Among 10 crystals of two elements, one is sought whose minimum optical phonon frequency equals 102.73 cm⁻¹, to within 4.00 cm⁻¹. Candidates are calculated one after another with MACE-MPA-0+D3(BJ), using MACE. For each candidate the volume per atom is known from prior calculations, as set out below.

```
candidate,structure,volume per atom (Å³)
SnSe2,CdI2 type,25.770
InTe,P6_3/mmc,35.297
BeF2,P3_121,11.748
HfS3,P2_1/m,19.734
WSe2,P6_3/mmc,20.599
MgTe,P6_3mc,32.907
Sc2O3,C2/m,12.095
CuI,wurtzite,26.612
CuCl,wurtzite,18.849
MoS2,R3m,17.511
```

Prior results for crystals of two elements suggest that the minimum optical phonon frequency is mostly lower where the volume per atom is larger, and the search makes use of this relation. The first candidate is MoS2, and its minimum optical phonon frequency comes out at 290.41 cm⁻¹. As the result is too high, InTe is chosen next, its volume per atom of 35.297 Å³ being larger. It produces 16.55 cm⁻¹. This result is too low, so a crystal with a smaller volume per atom is taken next: SnSe2, whose volume per atom is 25.770 Å³. It gives 116.76 cm⁻¹. A linear estimate based on the last two calculations gives a volume per atom of approximately 27.104 Å³. The search continues with CuI, whose volume per atom of 26.612 Å³ is the nearest available, and obtains 33.73 cm⁻¹. The search ended without a match. The results obtained and the rule that guided the search indicate that the sought crystal would have a volume per atom between 25.770 Å³ and 26.612 Å³, yet none of the remaining candidates falls within that range. The closest result was that of SnSe2, at 116.76 cm⁻¹.